Here there are 9 crystals of space group P-4m2, and the goal is the one whose bulk modulus comes to 70 GPa, within 6 GPa. Each candidate is calculated separately with PET-MAD-S 1.6, using UPET. Earlier calculations provide the mean nearest-neighbour distance for all of the candidates, collected in this table:

| candidate | mean nearest-neighbour distance (Å) |
|---|---|
| Si2GeC | 2.062 |
| Zn6Te5S | 2.581 |
| B2PN | 1.745 |
| SiGe2Sn | 2.487 |
| HgCdSe2 | 2.665 |
| Hg2PbP2 | 2.816 |
| MoSiC2 | 1.933 |
| AlGa3Sb4 | 2.662 |
| CuInS2 | 2.357 |

We lean on earlier results for crystals of space group P-4m2 here, which show that those with a larger mean nearest-neighbour distance mostly have a lower bulk modulus.

1. Our first pick is MoSiC2. It comes out at 192 GPa.
2. The value lies above the target. A crystal with a larger mean nearest-neighbour distance should help, so Zn6Te5S (2.581 Å) is next, giving 50 GPa.
3. The linear estimate from the last two results is a mean nearest-neighbour distance of about 2.490 Å. Of those left, SiGe2Sn is nearest, with 2.487 Å, and it comes out at 62 GPa.
4. Drawing a straight line through the last two points, the target should sit near a mean nearest-neighbour distance of 2.424 Å. The closest remaining candidate is CuInS2, at 2.357 Å, which gives 71 GPa.

So this is the crystal we were looking for.